# Finding the biaxial strain in the (100) plane that gives TiSn3Se8 (C2/m) a chosen volume per atom

We want the volume per atom of TiSn3Se8 (C2/m) to come to 24.516 Å³, within 0.030 Å³, and ask which biaxial strain in the (100) plane achieves this. The answer comes from PBE+D3(BJ) calculations in VASP 6.6.1. The choice is restricted to -1, 0, +1 and +2 %, since these are the only settings at which a run can be made.

The search opens with a run at 0 %, which gives 24.286 Å³.

So far the value is too low. Physics gives a clear hint here: stretching a crystal usually gives it more volume. Following that hint, we move to +1 % and obtain 24.499 Å³. This result lies within the tolerance, which completes the search.